Using PBEsol in GPAW 26.7.0, we calculate the formation energy of 14 crystals of space group R-3m that contain platinum one after another until one reaches -0.31 eV/atom within 0.03 eV/atom.

Earlier calculations report the volume per atom of all candidates, and the table below summarises these values.

| candidate | volume per atom (Å³) |
|---|---|
| Cu5Pt3 | 13.052 |
| CuPt | 13.462 |
| Sr2PdPt3 | 19.540 |
| FePtSi4 | 14.213 |
| PtTe | 22.332 |
| CsPt2Se3 | 28.043 |
| Co3PtSiS2 | 13.137 |
| PtIr | 14.525 |
| CeMg4Ag2Pt | 20.442 |
| CoPt | 13.112 |
| Nb2FePt3 | 15.453 |
| CePt | 18.887 |
| KPt2S3 | 22.760 |
| Al4CuPt | 16.494 |

For crystals of space group R-3m that contain platinum, earlier results link a larger volume per atom to a lower formation energy in most cases, which directs the search.

Starting with Cu5Pt3, we find a formation energy of -0.12 eV/atom. Being above the target, this points to a crystal with a larger volume per atom, and Al4CuPt, at 16.494 Å³, yields -0.52 eV/atom. A linear estimate from the last two points suggests a volume per atom near 14.687 Å³. The closest remaining candidate is PtIr, at 14.525 Å³, giving 0.09 eV/atom. The straight line through the last two results meets the target at a volume per atom of about 15.816 Å³, so Nb2FePt3, with 15.453 Å³, comes next. It gives -0.29 eV/atom. With this result, the search finds the crystal that matches the target of -0.31 eV/atom.